### Which of the crystals of space group C2/m has the target density?

We look for a crystal with a density of 5.588 g/cm³, give or take 0.200 g/cm³, among 14 crystals of space group C2/m. The density is computed for one candidate after another, with PET-OMat-S+D3(BJ) in UPET. The table below lists the mean atomic mass of each candidate, which is already known.

```
candidate      mean atomic mass (u)
Sc6Te7Se2                     88.06
Ba3Zn2As4                     93.60
NbBiI8                       131.71
InAuCl4                       75.60
BiSbTe3                      142.71
SnO2                          50.24
Sb2Se3                        96.09
SbAsS3                        58.57
Bi2Sb4Te9                    136.89
Na4AlGaNi2F14                 26.00
GeSn3O8                       46.40
KCO2                          20.78
LiNbO3                        29.57
Sr2P2CCl2                     45.73
```

For crystals of space group C2/m, earlier calculations suggest that the mean atomic mass and the density tend to rise together: a higher mean atomic mass mostly means a higher density. That guides which candidate to try.

The first candidate is Sc6Te7Se2, and its density comes out as 5.282 g/cm³.

Below the target. Sb2Se3 has a higher mean atomic mass, 96.09 u, and gives 5.966 g/cm³.

Following a straight line through the two latest results, we aim for a mean atomic mass of about 91.65 u. That points to Ba3Zn2As4 (93.60 u), which gives 5.638 g/cm³.

That fits the target of 5.588 g/cm³, so this crystal is the answer.